**Finding a wanted maximum zone-centre phonon frequency without LO shift among crystals of space group P4/mmm**

Among 10 crystals of space group P4/mmm, I wanted to find one with a maximum zone-centre phonon frequency without LO shift of 743 cm⁻¹, allowing 7 cm⁻¹. Rather than calculating all of them, I computed the maximum zone-centre phonon frequency without LO shift with LDA in VASP 6.6.1 for one candidate after another. Earlier calculations provide the mean nearest-neighbour distance of every candidate, and I collect them here.

```
candidate	mean nearest-neighbour distance (Å)
CoMo	2.5807
Ba2ZrPbO6	2.2527
ZnPt5Si	2.5147
ZrTaAl2	2.8525
Mg3ZnSe4	2.6486
Zn3Pd2	2.6047
TaAl2W	2.7382
Ru2WMo	2.7085
MgCdTe2	2.9541
Fe3Co2Ni	2.3905
```

For crystals of space group P4/mmm, previous results indicate that the maximum zone-centre phonon frequency without LO shift is mostly lower when the mean nearest-neighbour distance is larger. This tells me which candidate to take next.

The first candidate is Mg3ZnSe4, with a maximum zone-centre phonon frequency without LO shift of 250 cm⁻¹. Since the value falls short of the target, the next candidate should have a smaller mean nearest-neighbour distance. I chose Fe3Co2Ni (2.3905 Å) and obtained 272 cm⁻¹. The result is below the target. Moving to a smaller mean nearest-neighbour distance, I took Ba2ZrPbO6, at 2.2527 Å, which gives 747 cm⁻¹. That matches the target of 743 cm⁻¹, and the search among the crystals is complete.